Target mean nearest-neighbour distance for SrHg2Si2 (Imm2), varying the biaxial strain in the (001) plane

For SrHg2Si2 (Imm2), the biaxial strain in the (001) plane is varied until the mean nearest-neighbour distance is 2.7190 Å within 0.0009 Å. Each run is a PBE calculation in VASP 6.6.1. The settings open to us are limited to -2.4, -1.2, 0, +1.2 and +2.4 %.

At 0 % the result is 2.7139 Å.

Next run: +1.2 %, chosen because the value is too low and stretching a crystal usually moves its atoms apart. It gives 2.7191 Å.

This is within the tolerance, so the search ends.

By interpolation between the runs, the setting for exactly 2.7190 Å is about +1.18 %.